## Which of the crystals of space group Cmmm has the wanted longitudinal speed of sound

I was looking for one among 11 crystals of space group Cmmm with a longitudinal speed of sound of 5.03 km/s, to within 0.20 km/s. Each candidate was calculated in turn in UPET using PET-OMat-S.

Each candidate's mean atomic mass was known in advance and is given here.

\begin{tabular}{lr}
\hline
candidate & mean atomic mass (u) \\
\hline
Zr3HfN4 & 63.52 \\
ZrHfV2N4 & 53.45 \\
Co2WMo & 99.41 \\
Al6CoRh2Ru3 & 60.82 \\
Fe2NiW2 & 107.61 \\
SnPb3Te4 & 156.34 \\
W2MoO9 & 50.64 \\
YOs2ReSi2 & 118.62 \\
SnPb3Se4 & 132.02 \\
SnPb3S4 & 108.57 \\
TaV4FeO12 & 35.14 \\
\hline
\end{tabular}

Earlier results for crystals of space group Cmmm showed that those with a higher mean atomic mass mostly had a lower longitudinal speed of sound, so I used that to guide the choice.

The search began with Al6CoRh2Ru3, for which I got 6.55 km/s. The result was above the target, so the next candidate needed a higher mean atomic mass. I chose Co2WMo (99.41 u), which gave 5.64 km/s. The last two points, on a straight line, pointed to a mean atomic mass of about 125.28 u. Among the remaining crystals, YOs2ReSi2 with 118.62 u was closest. It gave 5.05 km/s. That was within the tolerance of the target, so this crystal was the one I was looking for.